# The pressure needed for a set lattice parameter c of MgCdSn2O6 (R3)

Goal: the pressure at which MgCdSn2O6 (R3) has a lattice parameter c of 14.56 Å, within 0.05 Å. Calculations with SevenNet-l3i5 in SevenNet. Only 0, 4, 8 and 16 GPa are available as settings.

At 8 GPa the result is 14.23 Å. So far the value is too low. It is known that pressure usually shortens the lattice parameters, so the next run uses 0 GPa and gives 14.66 Å. The results at 0 GPa and 8 GPa straddle the target. 4 GPa lies between and gives 14.43 Å. No match. The target of 14.56 Å sits between the results for the adjacent settings 0 GPa and 4 GPa, both outside tolerance. 0 GPa is closest with 14.66 Å. A straight line between the two results meets the target at roughly 1.7 GPa.